Calculations with PBEsol in SIESTA, one candidate at a time, are used to find which of 9 crystals of space group P6_3/mmc has a shear modulus of 101 GPa, allowing 4 GPa. The table below gathers the formation energy of each candidate, taken from earlier calculations.

```
candidate  formation energy (eV/atom)
Na3P                          -0.3620
ScN                           -2.1930
BaLiPdH3                      -0.5855
Hf2SN2                        -2.0961
LuAuO2                        -2.2570
LiTaO2                        -2.5735
KTaO2                         -2.3025
LaZnSi                        -0.6791
ZnWN2                         -0.6714
```

Earlier results for crystals of space group P6_3/mmc offer a useful guide: among them, a higher formation energy mostly goes with a lower shear modulus. That pattern shapes the choice of which candidate to try.

The first candidate is LaZnSi, and its shear modulus comes out at 65 GPa. Since the value is below the target, the search moves to a crystal with a lower formation energy, namely Hf2SN2 (-2.0961 eV/atom), which gives 78 GPa. The result falls short, which calls for a crystal with a lower formation energy. The choice falls on LiTaO2, at -2.5735 eV/atom, and the calculation gives 121 GPa. Drawing a straight line through the two latest results suggests a formation energy of roughly -2.3515 eV/atom. The nearest remaining candidate is KTaO2, at -2.3025 eV/atom, which yields 104 GPa. This result is close enough to the target of 101 GPa, which makes this crystal the one sought.